The aim is to find the pressure at which the maximum zone-centre phonon frequency without LO shift of CoSi2 (fluorite) reaches 373.4 cm⁻¹, within 2.0 cm⁻¹. Calculations with PBE in CP2K answer this. Calculations could be carried out at 0, 3, 6 and 12 GPa and at no other settings.

At 3 GPa, the calculation yields 345.4 cm⁻¹. The value falls short of the target. A second run at 0 GPa is needed to find the direction. It yields 334.7 cm⁻¹. The last two runs suggest, on a straight line, a setting of about 10.9 GPa. The closest available choice is 12 GPa, which gives 373.8 cm⁻¹. The result falls within the tolerance. In total, the search took three runs.